Search over pressure for a chosen lattice parameter a of Sr2HfRuO6 (P4/mmm)

The aim was to find the pressure at which the lattice parameter a of Sr2HfRuO6 (P4/mmm) reached 4.003 Å, within 0.004 Å. This was determined by calculations with PBE in CP2K. The runs were restricted to the following settings: 0, 2.5, 5 and 10 GPa.

At 0 GPa, the starting point, the result was 4.040 Å. The value so far was too high. Since pressure usually shortens the lattice parameters, the next run used 2.5 GPa, which gave 4.020 Å. From the last two runs, a linear estimate placed the target at roughly 4.6 GPa. The nearest setting available was 5 GPa, which gave 4.002 Å. The result lay within the tolerance around the target of 4.003 Å, so no further run was made.